Target for LiSn2BiO6 (R3): lattice parameter c of 13.99 Å, tolerance 0.02 Å. The setting varied is pressure. Calculations use PBEsol in VASP. Runs are possible only at 0, 2, 4, 6 and 8 GPa.

Starting at 0 GPa: 14.03 Å. Current result: too high. Because pressure usually shortens the lattice parameters, 4 GPa is the setting to try next. The run gives 13.85 Å.

Next setting 2 GPa, between 0 GPa and 4 GPa. Result: 13.94 Å. 0 GPa and 2 GPa are adjacent settings whose results enclose 13.99 Å. Neither is within tolerance, so the search stops without a match. 0 GPa is nearer, at 14.03 Å. By linear interpolation the target would be reached at about 0.9 GPa.